We want the biaxial strain in the (001) plane at which InP (zinc blende) has a maximum zone-centre phonon frequency without LO shift of 309.8 cm⁻¹, give or take 2.0 cm⁻¹. The runs below use Vashishta in LAMMPS 22 Jul 2025. You can't pick an arbitrary value here. Runs are possible only at -3, -1.5, 0, +1.5 and +3 %.

The first run, at 0 %, gives 320.4 cm⁻¹. Too high, but a single run doesn't show the trend. A second run at -3 % gives 333.7 cm⁻¹. A straight line through the last two runs reaches the target at about +2.4 %. The nearest available setting is +3 %, which gives 298.8 cm⁻¹. Drawing a straight line through the last two points puts the target near +1.1 %. The closest setting I can use is +1.5 %, and it gives 310.2 cm⁻¹. The result is within the tolerance around the target, which ends the search after four runs.